Our goal here is a mean nearest-neighbour distance of 1.9975 Å for MoSeO2 (P4/mmm), within 0.0030 Å. We vary the pressure and calculate each setting with PBE in VASP 6.6.1. We can only run calculations at 0, 5, 10 and 15 GPa, so those are the settings we have to work with.

Our first try is at 0 GPa, and it comes out at 2.0578 Å. Right now we are too high. Here the physics helps: pressure usually brings the atoms closer together. That points us to 5 GPa, which gives 2.0341 Å.

Fitting a straight line to the last two results, we land at roughly 12.7 GPa. The closest setting is 15 GPa, and there we get 1.9967 Å. Close enough: the result sits within the tolerance, so the search ends here.

Below, the runs appear in the order we made them, each one as described above.

```
pressure (GPa)  mean nearest-neighbour distance (Å)
0                                            2.0578
5                                            2.0341
15                                           1.9967
```